For HfSi2N4 (Pm), which strain along [010] under uniaxial stress gives a minimum direct gap of 2.47 eV? A result within 0.01 eV counts. We find out with LDA in SIESTA 5.4.2. Only a fixed set of settings can be run: -3, -2, -1 and 0 %.

Our first setting is 0 %. It gives 2.53 eV.

Since the first setting was at the end of the list and gave a value that is too high, the remaining settings all lie on one side. We take −1 %. The result is 2.47 eV. The search ends here, after two runs, since this result meets the target within the tolerance.